Which of 9 crystals of space group P4/mmm that contain oxygen has a density of 4.514 g/cm³ within 0.100 g/cm³? To answer this, the density was calculated candidate by candidate using PBE in VASP. Known values of the mean atomic mass for the candidates are as follows.

| candidate | mean atomic mass (u) |
|---|---|
| Ba2NbSbO6 | 58.5 |
| La2AlRuO6 | 50.2 |
| TiNbSn2O6 | 47.4 |
| Ca2NbMnO6 | 32.4 |
| Sr2ZrIrO6 | 55.5 |
| Na2TaBiO6 | 53.2 |
| CaRhSO2 | 41.4 |
| Ba2TaCoO6 | 61.1 |
| EuBi2ClO4 | 83.7 |

Within crystals of space group P4/mmm that contain oxygen, earlier results link a higher mean atomic mass to a higher density in most cases. The candidates were chosen on this basis.

The search starts with Ba2TaCoO6, which gives 7.452 g/cm³. The value lies above the target. Ca2NbMnO6, whose mean atomic mass is lower at 32.4 u, was calculated next and gives 4.424 g/cm³. This crystal meets the criterion, and the search stops here.